Among 9 crystals of space group P6_3/mmc, which one has a density of 3.1 g/cm³ to within 0.1 g/cm³? I find out by calculating candidates one by one with r2SCAN+D4, in VASP.

The mean atomic mass of each candidate is already known and is listed below.

| candidate | mean atomic mass (u) |
|---|---|
| Mg2SbTe2 | 85.11 |
| NaI | 74.95 |
| BiS2 | 91.03 |
| SrZnSi | 60.36 |
| BaZnSi | 76.93 |
| KBr | 59.50 |
| Mg2SbS2 | 46.90 |
| InSe | 96.90 |
| Mg2SbSe2 | 65.66 |

In earlier results for crystals of space group P6_3/mmc, crystals with a higher mean atomic mass mostly had a higher density. I rely on this when picking the next candidate. A first calculation, for KBr, gives a density of 2.2 g/cm³. That is too low, so I turn to a crystal with a higher mean atomic mass: NaI, whose mean atomic mass is 74.95 u. It gives 3.1 g/cm³. The search is complete after two runs, since this is the crystal sought.